# Selection of a crystal by minimum direct gap from crystals that contain aluminium

Among 11 crystals that contain aluminium, the search looks for a minimum direct gap of 4.872 eV, allowing 0.200 eV. Each candidate is calculated separately with PBE in GPAW.

From earlier calculations, the formation energy is known for each candidate. The values are:

| candidate | structure | formation energy (eV/atom) |
|---|---|---|
| Al2GaAsP2 | Imm2 | -0.5185 |
| Al2O3 | Pna2_1 | -2.9292 |
| Y3AlO6 | R3 | -3.3251 |
| Al3BiSb2 | I-4m2 | -0.0910 |
| AlF3 | ReO3 type | -3.4880 |
| MgAl2C2 | P-3m1 | -0.1060 |
| AlTlF4 | I4/mcm | -2.9436 |
| AlGaInAs3 | Imm2 | -0.3438 |
| Al4SiGeS10 | Pmn2_1 | -0.7290 |
| Li2AlGaTe4 | I-4 | -0.6770 |
| Al2InAsP2 | I-4m2 | -0.4487 |

Among crystals that contain aluminium, a higher formation energy has mostly gone with a smaller minimum direct gap in earlier results. The search uses this as a guide.

First, Al2InAsP2 is calculated. Result: 1.603 eV. This is too low, so the next candidate has a lower formation energy: Al2O3, with -2.9292 eV/atom. It gives 4.862 eV. With this result inside the tolerance, the crystal is identified and the search is complete after two runs.